**A target surface energy among films that contain barium**

The task is to find a crystal with a surface energy of 1.357 J/m², within 0.030 J/m², among 13 films that contain barium. Each candidate is calculated separately with MACE-MPA-0+D3(BJ) in MACE.

Earlier calculations give the mean nearest-neighbour distance of every candidate. These values are collected in the following table.

| candidate | crystal structure | film | mean nearest-neighbour distance (Å) |
|---|---|---|---|
| BaS2(010) | C2/c | 9.6 Å | 2.44 |
| Ba3Lu2O6(101) | I4/mmm | 12.6 Å | 2.26 |
| BaSrZr2O6(100) | I-42m | 8.8 Å | 2.16 |
| BaNaP(10-10) | P-62m | 13.6 Å | 3.01 |
| Ba2LiReO6(110) | Fm-3m | 11.4 Å | 2.08 |
| BaHgO2(11-20) | R-3m | 6.3 Å | 2.14 |
| Ba2YTaO6(110) | Fm-3m | 12.0 Å | 2.17 |
| Ba3In2O6(101) | I4/mmm | 4.1 Å | 2.27 |
| BaBiBrO2(100) | I4mm | 8.1 Å | 2.47 |
| BaSr4O5(010) | Immm | 10.4 Å | 2.53 |
| BaPSe3(010) | P2_1/c | 8.1 Å | 2.43 |
| BaTeS2(100) | P-42_1m | 7.2 Å | 2.65 |
| BaZrO3(100) | I4/mcm | 11.9 Å | 2.18 |

Among films that contain barium, a larger mean nearest-neighbour distance has in earlier results mostly gone together with a lower surface energy. The search draws on this tendency. Starting with Ba2YTaO6(110), we obtain 1.579 J/m². The value lies above the target. A larger mean nearest-neighbour distance is called for, and Ba3In2O6(101), at 2.27 Å, gives 0.872 J/m². By a linear estimate from the last two results, the target corresponds to a mean nearest-neighbour distance near 2.20 Å. The closest remaining candidate is BaZrO3(100) (2.18 Å), which yields 1.352 J/m². This meets the target of 1.357 J/m² within the tolerance. The crystal sought has been found after three runs.